### Adjusting the pressure to obtain a given Fermi velocity in TiCu (P4/nmm)

This section describes how I searched for the pressure at which the Fermi velocity of TiCu (P4/nmm) equals 3.96 ×10⁵ m/s within 0.02 ×10⁵ m/s, with calculations at the PW91 level in FLEUR. All calculations used structures that had previously been relaxed with PBEsol. Only 0, 5, 10, 15 and 20 GPa can be used as settings.

I started at 0 GPa, which gives 3.83 ×10⁵ m/s.
The value from the first run, taken at an end of the range, was too low. The settings left to try all lie on the same side of it. Of these, 10 GPa is next, with a result of 4.06 ×10⁵ m/s.
A linear estimate from the last two points gives about 5.7 GPa, so I chose the nearest available setting, 5 GPa. This yields 3.95 ×10⁵ m/s.
This is within the tolerance of the target, so I stopped the search here.